**How we set the in-plane stress of TiWO5 (Pm) by changing the biaxial strain in the (001) plane**

We wanted to find the biaxial strain in the (001) plane at which TiWO5 (Pm) had an in-plane stress of 8.32 GPa, give or take 0.90 GPa. For that we ran PBEsol in GPAW 26.7.0. Only the settings -2, -1, +1 and +2 % are admissible for the calculations.

To begin with we ran at −1 %, and the result was −4.38 GPa. Since more stretching needs more tensile stress, and our value was too low, we went to +2 % next. It came out at 8.81 GPa.

This was close enough to 8.32 GPa, so no further runs were needed. For exactly 8.32 GPa, interpolating between the runs gave a setting of about +1.89 %.